### Crystals that contain aluminium screened for band gap

The search looks among 12 crystals that contain aluminium for one with a band gap of 1.075 eV ± 0.070 eV. Candidates are calculated one by one with PBEsol in SIESTA. Lattice parameters and atomic positions were fixed at the values from a PBE relaxation. The mean atomic mass of each candidate, known beforehand, is listed here.

| candidate | mean atomic mass (u) |
|---|---|
| Y2AlSi2 (Immm) | 52.19 |
| Al3In2B3N8 (Pm) | 28.44 |
| AlInO3 (Cm) | 37.96 |
| Ti2AlAgO6 (P4/mmm) | 32.66 |
| TiAlCoMo (F-43m) | 57.43 |
| Sc3AlInN5 (R3m) | 34.67 |
| Al3Au (Fm-3m) | 69.48 |
| YAl2N3 (Immm) | 30.82 |
| Al2NiCu4 (R3m) | 52.41 |
| Zn3AlPt3Sn (Amm2) | 115.88 |
| Al4SbAs3 (P-43m) | 56.81 |
| AlB2N3 (Cm) | 15.10 |

Earlier results show a trend for crystals that contain aluminium. Those whose mean atomic mass is higher mostly have a smaller band gap, and this guides the selection.

We start with Al3Au: 0.000 eV.

Since the value is below the target, the next candidate has a lower mean atomic mass: Sc3AlInN5 at 34.67 u, giving 0.821 eV.

Joining the last two results by a straight line gives a mean atomic mass of roughly 23.90 u. Among those left, Al3In2B3N8 is nearest at 28.44 u. It yields 0.924 eV.

Linear estimate from the last two results: a mean atomic mass of about 19.31 u. Nearest remaining candidate: AlB2N3 (15.10 u). Result: 3.067 eV.

No untried candidate has a mean atomic mass between 15.10 u and 28.44 u, the range that the results and the search rule point to. The search therefore ends without a result after four runs. The closest computed value was Al3In2B3N8's, 0.924 eV.